# The pressure at which TiWC (P3m1) has the wanted volume per atom

I looked for the pressure at which the volume per atom of TiWC (P3m1) hits 12.53 Å³ (tolerance 0.02 Å³), using r2SCAN in VASP. Runs are only available at 0, 2.5, 5 and 10 GPa.

I started at 2.5 GPa and got 12.41 Å³. The value is too low, and since pressure lowers the volume per atom, the next run uses 0 GPa. It gives 12.53 Å³. This is within the tolerance, and the search is done.